I wanted one of 10 crystals of four elements with a formation energy of −0.384 eV/atom, within 0.040 eV/atom. The candidates were calculated one by one with HSE06 in the unnamed code.

These are the volume per atom values from earlier calculations, one per candidate:

| candidate | structure | volume per atom (Å³) |
|---|---|---|
| Cu2HgSiTe4 | I-42m | 28.21 |
| SiGePb6O2 | P4/mmm | 24.38 |
| LaLu3Al4O12 | Im-3m | 10.01 |
| Al2Au2SeS3 | C2 | 21.70 |
| LiGaSeS | I2_12_12_1 | 21.63 |
| Ga3AuAs2Se2 | P-4m2 | 23.81 |
| Li2GaInS4 | I-4 | 21.40 |
| CdAu2SnTe4 | I-42m | 33.23 |
| Al5Ga3As4P4 | Cm | 22.20 |
| FeCoRuGe | F-43m | 12.62 |

Among crystals of four elements, the earlier data show volume per atom and formation energy mostly rising together: a larger volume per atom usually means a higher formation energy. The choice of candidates follows that.

I started with LiGaSeS, which gives −1.100 eV/atom.

Too low means going to a larger volume per atom. For Cu2HgSiTe4 (volume per atom 28.21 Å³) the result is −0.239 eV/atom.

Going by a straight line through the last two results, the target sits at roughly 27.10 Å³ in volume per atom. Next is SiGePb6O2 (24.38 Å³), the closest match left, at −0.002 eV/atom.

SiGePb6O2 went in the opposite direction to what the volume per atom suggested, so the volume per atom is only a rough guide. Since the result is above the target, I picked a crystal with a smaller volume per atom, Al2Au2SeS3 with 21.70 Å³, and got −0.693 eV/atom.

A straight line through the last two results puts the target at a volume per atom of about 22.90 Å³. Of the candidates left, Al5Ga3As4P4 is closest (22.20 Å³), and it gives −0.359 eV/atom.

So the answer is Al5Ga3As4P4, with −0.359 eV/atom (−0.384 eV/atom wanted), found after five runs.